### A target maximum zone-centre phonon frequency without LO shift among crystals of space group R-3m that contain bismuth

Which of 9 crystals of space group R-3m that contain bismuth has a maximum zone-centre phonon frequency without LO shift of 95 cm⁻¹, within 4 cm⁻¹? We calculate the maximum zone-centre phonon frequency without LO shift for one candidate at a time with PBEsol in SIESTA 5.4.2.

The table below summarizes what earlier calculations give for the volume per atom of each candidate.

\begin{tabular}{lr}
\hline
candidate & volume per atom (Å³) \\
\hline
MgZrBi2 & 27.22 \\
Bi & 34.84 \\
TlBiS2 & 26.40 \\
LiBiSe2 & 23.53 \\
GeBi2Te2Se2 & 28.25 \\
CuBiO2 & 17.41 \\
NaBiSe2 & 26.71 \\
AgBiSe2 & 23.90 \\
Pd3Bi2Te2 & 22.46 \\
\hline
\end{tabular}

Earlier results for crystals of space group R-3m that contain bismuth show that those with a larger volume per atom mostly have a lower maximum zone-centre phonon frequency without LO shift, which helps guide the choice here.

The first candidate is TlBiS2, with a maximum zone-centre phonon frequency without LO shift of 239 cm⁻¹. Since the result is above the target, the next candidate should have a larger volume per atom. We pick GeBi2Te2Se2 (28.25 Å³), which gives 156 cm⁻¹. Too high, so a larger volume per atom is called for. The next choice is Bi, at 34.84 Å³, and it yields 96 cm⁻¹. This is the crystal we were looking for, so the search stops here.